## Steering the volume per atom of LaGaO3 (R-3c) with the biaxial strain in the (0001) plane

Which biaxial strain in the (0001) plane puts the volume per atom of LaGaO3 (R-3c) at 12.02 Å³, allowing 0.02 Å³ either way? Runs with MACE-MPA-0 in MACE provide the answer. Runs were possible at a fixed set of values, namely -1.5, -0.75, 0, +0.75 and +1.5 %.

The first run, at +1.5 %, gives 12.37 Å³. A known effect guides the next step: stretching a crystal usually gives it more volume. The value so far is too high. So the search moves to +0.75 %. That run gives 12.25 Å³.

Drawing a straight line through the last two results points to about −0.69 %. The closest setting we can use is −0.75 %. It gives 12.01 Å³. That is within the tolerance, so the search ends here.